The question is which biaxial strain in the (0001) plane brings the density of ScAlN2 (R-3m) to 4.15 g/cm³ within 0.01 g/cm³. I calculate this with PBEsol in Quantum ESPRESSO. My calculations cover -1.6, -0.8, 0, +0.8 and +1.6 % and nothing else.

At 0 %, the first result is 4.26 g/cm³.

Because stretching a crystal usually lowers its density and the current value is too high, the next setting to try is +0.8 %. It gives 4.21 g/cm³.

The last two runs, joined by a straight line, point to about +1.76 %. I take +1.6 % as the nearest setting and obtain 4.15 g/cm³.

This falls within the tolerance, so I ended the search.